Locating the biaxial strain in the (100) plane at which TiO2 (P2_1/c) reached the desired volume per atom

Calculations with PBEsol in Quantum ESPRESSO were made to find at which biaxial strain in the (100) plane the volume per atom of TiO2 (P2_1/c) would come to 10.07 Å³, with a tolerance of 0.03 Å³. No settings other than 0, +1, +2 and +3 % could be used for the runs.

Starting at +1 %, the calculation gave 9.69 Å³.

Because stretching a crystal usually gives it more volume, and the value up to this point was too low, +3 % was taken as the next setting. It yielded 10.07 Å³. This result met the target of 10.07 Å³ within the tolerance, which ended the search after two runs.